Finding the biaxial strain in its plane at which HfSnSe3S (single layer) reaches a target film height

For HfSnSe3S (single layer), which biaxial strain in its plane brings the film height to 3.039 Å, within 0.007 Å? We calculate it with r2SCAN, using GPAW 26.7.0. Only -1.5, 0, +1.5 and +3 % are possible settings for a run here.

At 0 % the result is 3.136 Å. This is above the target, and one run is not enough to know which way to move. At -1.5 % the result is 3.185 Å. Drawing a line through the last two points puts the target near +3.0 %. We take +3 %, the closest option, and get 3.038 Å. This is close enough to 3.039 Å, within the tolerance. The search ends after three runs.

The table below lists every run described above, in the order they were made.

```
strain (%),height (Å)
0,3.136
-1.5,3.185
3,3.038
```